We want the c-axis Drude plasma energy of Ta (bcc) to come to 9.10 eV, within 0.01 eV, by changing the biaxial strain in the (001) plane. Calculations with PBE in FLEUR show when it does. Before these calculations, the structures had been relaxed with a different method, PBEsol. The choice is limited to -1, -0.5, +0.5 and +1 %, the only settings at which runs can be made.

We start at -1 % and get 8.97 eV. The first result, taken at an end of the range, was too low. That leaves settings on one side only, so we go on with +0.5 %, which yields 9.10 eV. The result is within the tolerance, so no more runs are needed. The search took two runs.